## Screening films with (10-10) faces for a specified ionisation energy

Which of 10 films with (10-10) faces has an ionisation energy of 4.555 eV, within 0.060 eV? The ionisation energy is calculated for one candidate at a time with PBE in Quantum ESPRESSO 7.5.

The band gap of each candidate is known from previous calculations:

| candidate | crystal structure | film | band gap (eV) |
|---|---|---|---|
| VGaC2(10-10) | P6_3mc | 5.7 Å | 0.578 |
| Y2Sc4Al3N9(10-10) | – | 8 Å, Y at the surface | 0.433 |
| AlGa5N6(10-10) | P31m | 9.6 Å | 1.911 |
| InSb(10-10) | wurtzite | 12.1 Å | 0.496 |
| MgO(10-10) | P6_3/mmc | 15.2 Å | 3.088 |
| ScAl3O6(10-10) | P-3m1 | 5.4 Å | 3.075 |
| ScInO3(10-10) | P6_3/mmc | 6.0 Å | 1.486 |
| GaN(10-10) | wurtzite | 8.4 Å | 1.497 |
| CdS(10-10) | P6_3mc | 3.6 Å | 1.813 |
| CdSn2Te3(10-10) | P-3m1 | 15.5 Å | 0.370 |

Earlier results for films with (10-10) faces show that those with a larger band gap mostly have a higher ionisation energy. This guides the choice.

Run 1 is CdS(10-10). Its ionisation energy is 5.757 eV. To bring the value down, InSb(10-10) is taken next, with a smaller band gap of 0.496 eV. It gives 4.543 eV. This is the crystal sought, and the search ends.